Our task is to locate the biaxial strain in the (001) plane that brings the mean nearest-neighbour distance of SiGe3 (Cm) to 2.4061 Å, within 0.0030 Å, by means of PET-MAD-S 1.6 calculations in UPET 0.3.1. Only the settings -3, -1.5, 0, +1.5 and +3 % may be used for runs. Intermediate values are not accessible.

The first run, at +1.5 %, gives 2.4225 Å. We know from physics that stretching a crystal usually moves its atoms apart. With the present value too high, the appropriate next setting is 0 %, and the calculation there gives 2.4074 Å. This agrees with the target within the tolerance, and the search concludes.